Finding the pressure at which AgPN2 (I-42d) reaches a target density

The question here is the pressure at which the density of AgPN2 (I-42d) comes to 6.72 g/cm³, within 0.02 g/cm³. It is answered by calculations with LDA in CP2K. Calculations can be done at 0, 4, 8, 12 and 16 GPa and at no other setting.

At 0 GPa, the first run gives 6.50 g/cm³. It is known that pressure raises the density. With the current value too low, the search continues at 4 GPa, which yields 6.61 g/cm³. A straight line through the last two runs reaches the target at about 8.0 GPa. The nearest setting available is 8 GPa, which gives 6.72 g/cm³. This agrees with 6.72 g/cm³ to within the tolerance, and the search is complete.